Which of the crystals that contain silver has the wanted minimum direct gap

The question was which of 11 crystals that contain silver reaches a minimum direct gap of 4.973 eV within 0.100 eV, and we answered it by calculating one candidate at a time with PBE0@PBE in GPAW. We took structures that had already been relaxed with r2SCAN. Below, each candidate is shown with its known mean atomic mass.

```
candidate          mean atomic mass (u)
ZnAg2SnS4 (I-42m)                  66.0
Ag2GeS3 (Cmc2_1)                   64.1
AgReO4 (I4_1/a)                    59.7
AgNO3 (R3m)                        34.0
Cs2YAgCl6 (Fm-3m)                  67.5
Na3Ag3As2 (R-3m)                   67.8
NaNb2AgO6 (R3)                     41.3
NbAgN2 (R-3m)                      57.2
KInAg2F6 (Fm-3m)                   48.4
Rb3Ag3As2 (R-3m)                   91.2
Ag6SbPTe6 (R3m)                   111.8
```

The choice is guided by earlier results for crystals that contain silver, in which a higher mean atomic mass mostly came with a smaller minimum direct gap. A first calculation for Rb3Ag3As2 yields a minimum direct gap of 2.754 eV. This is too low, so we turned to a crystal with a lower mean atomic mass: Ag2GeS3, whose mean atomic mass is 64.1 u, gives 2.502 eV. Against the rule of thumb, Ag2GeS3 took the value further from the target, which shows that the mean atomic mass alone does not decide the outcome. The search went on. Since the result is too low, we chose AgNO3, whose mean atomic mass is lower at 34.0 u, and obtained 4.920 eV. With this the target of 4.973 eV is met within the tolerance, and this crystal is the answer.